Calculations with PET-OMat-S+D3(BJ) in UPET 0.3.1 were made one candidate at a time to find which of 12 crystals of space group Pm that contain nitrogen had a density of 7.775 g/cm³, with a tolerance of 0.200 g/cm³. The table below lists the mean atomic mass of the candidates, which was known before the search began.

| candidate | mean atomic mass (u) |
|---|---|
| SiGe5N8 | 36 |
| Ta3Al3N8 | 53 |
| Hf2GeN4 | 69 |
| Al3BN4 | 18 |
| V3Al3N8 | 25 |
| YAlGa2N4 | 39 |
| Si5GeN8 | 23 |
| HfSi2N4 | 42 |
| HfSi4GeN8 | 34 |
| Nb3Al3N8 | 34 |
| Sc2Al3B3N8 | 20 |
| Hf3GeSn2N8 | 68 |

Earlier results for crystals of space group Pm that contain nitrogen had shown that those with a higher mean atomic mass mostly had a higher density, and this guided the choice.

1. A first calculation, for HfSi2N4, gave a density of 5.664 g/cm³.
2. This was too low, so a crystal with a higher mean atomic mass was taken next: Hf3GeSn2N8, whose mean atomic mass was 68 u. It gave 7.370 g/cm³.
3. Since the result was too low, the search moved to Hf2GeN4, a crystal with a higher mean atomic mass of 69 u. Its value was 7.772 g/cm³.

This crystal matched the target, and the search was complete after three runs.